At which biaxial strain in the (010) plane does the density of ZrGa6W (C2/m) come to 8.741 g/cm³, within 0.020 g/cm³? Calculations with MACE-MPA-0 in MACE 0.3.16 answer this. The settings that can be run are -2, -1, 0, +1 and +2 %, and nothing in between.

The first run, at 0 %, gives 8.921 g/cm³. So far the result is too high, and it is known that stretching a crystal usually lowers its density. The search therefore continues with +1 % and obtains 8.826 g/cm³.

Drawing a straight line through the last two results gives an estimate of about +1.9 %. We run at +2 %, the nearest available setting, and get 8.730 g/cm³. This result lies within the tolerance, and the search ends here.